## Choosing the uniaxial strain along z that gives AlN (zinc blende) a wanted volume per atom

The question is at which uniaxial strain along z the volume per atom of AlN (zinc blende) reaches 10.19 Å³, within 0.02 Å³. Calculations with LDA in the unnamed code answer it. The available settings are limited to -0.5, 0, +2.5 and +3 %.

A first calculation at +2.5 % yields 10.49 Å³. The current value is too high. From physics, stretching a crystal usually gives it more volume. The search therefore moves to 0 %. This run gives 10.23 Å³. A straight line through the two latest runs suggests about -0.38 %. The run is made at -0.5 %, the closest available setting. It gives 10.18 Å³. This is within the tolerance of the target. The search stops here.